# Which biaxial strain in the (0001) plane brings Li2TaNbO6 (R3) to the wanted in-plane stress

At which biaxial strain in the (0001) plane does Li2TaNbO6 (R3) reach an in-plane stress of -3.646 GPa, within 0.300 GPa? I worked this out with PBE calculations in Quantum ESPRESSO. The setup allows runs at -1.5, -0.75, +0.75 and +1.5 %, but not at any other setting.

First I tried +1.5 % and got 3.059 GPa. With the current value too high, and given that more stretching needs more tensile stress, the sensible next step was +0.75 %. It produced 1.586 GPa.

A straight line through the last two runs reaches the target at about -1.91 %. The nearest setting available is -1.5 %, which gave -3.485 GPa. With that, the target of -3.646 GPa is met within the tolerance, and the search is done.